This section searches 9 crystals of three elements for an effective hole mass of 0.644 mₑ, with a tolerance of 0.020 mₑ. We compute the effective hole mass of one candidate after another with LDA in FLEUR MaX-R8.1. A relaxation with PBEsol precedes these calculations and fixes the crystal structures.

For each candidate, the band gap is already known from previous calculations. The table collects these values.

\begin{tabular}{lr}
\hline
candidate & band gap (eV) \\
\hline
MgZnO2 (P-4m2) & 1.930 \\
Ca4As2Se (P-6m2) & 1.033 \\
CaMgO2 (R-3m) & 4.269 \\
CaAl2S4 (spinel) & 2.288 \\
Ca3AsN (Pm-3m) & 0.607 \\
GdGaO3 (cubic perovskite) & 1.518 \\
Ba3Te2Se (P-6m2) & 1.682 \\
CuBS2 (I-42d) & 1.623 \\
HfNiSi (half-Heusler) & 0.741 \\
\hline
\end{tabular}

Earlier calculations on crystals of three elements reveal a trend: the crystals with a larger band gap mostly show a larger effective hole mass as well. The search follows this trend. The first candidate is MgZnO2, and its effective hole mass comes out as 0.856 mₑ. Since the result exceeds the target, the next candidate has a smaller band gap. We take GdGaO3 (1.518 eV) and find 0.827 mₑ. This result is too high, so we turn to a crystal with a smaller band gap: HfNiSi, whose band gap is 0.741 eV. It gives 0.738 mₑ. Too high a value calls for a smaller band gap. With 0.607 eV, Ca3AsN fits, and its calculation yields 0.179 mₑ. This search does not reach its target of 0.644 mₑ. After four runs, the results and the guiding rule confine the band gap of the wanted crystal to values between 0.607 eV and 0.741 eV, a range that no untried candidate occupies. The value nearest to it is 0.738 mₑ, obtained for HfNiSi.